Using VASP with PBEsol, we searched for the biaxial strain in the (0001) plane that brought the in-plane stress of ZnS (P6_3mc) to 3.09 GPa, within a tolerance of 0.30 GPa. Only the settings -2, -1, +1 and +2 % were available for the calculations.

At -2 %, the initial run resulted in -3.31 GPa. The next step followed from the fact that more stretching needs more tensile stress. Given that the value so far was too low, +1 % was evaluated and produced 1.53 GPa. A linear estimate from the last two runs placed the target near +2.0 %. The run at +2 %, the closest available setting, yielded 3.02 GPa. The target of 3.09 GPa was thus met within the tolerance, and no further runs were made.